Among 10 crystals of space group P4/mmm, we want one with a mean nearest-neighbour distance of 2.995 Å, give or take 0.030 Å. The calculations use r2SCAN in the unnamed plane-wave code and treat one candidate per run.

To guide the choice, here is the mean atomic mass of every candidate, known before the search.

| candidate | mean atomic mass (u) |
|---|---|
| La2SeS | 97.2 |
| FeSi2 | 37.3 |
| Y2Sc5AlN8 | 33.9 |
| Sc2InN3 | 41.1 |
| AlMo3 | 78.7 |
| KNb2AlO6 | 34.8 |
| Zn3CdO4 | 46.6 |
| SrMgF4 | 31.3 |
| SrCaTi2O6 | 31.9 |
| In6Pd | 113.6 |

To choose the next candidate, the workflow relies on earlier results for crystals of space group P4/mmm: in these, a higher mean atomic mass mostly comes with a larger mean nearest-neighbour distance.

The search begins with SrMgF4, whose mean nearest-neighbour distance is 2.272 Å. Too low, so we choose a higher mean atomic mass. The next candidate is La2SeS (97.2 u), which gives 3.001 Å. That settles it after two runs: this crystal is the one we were looking for.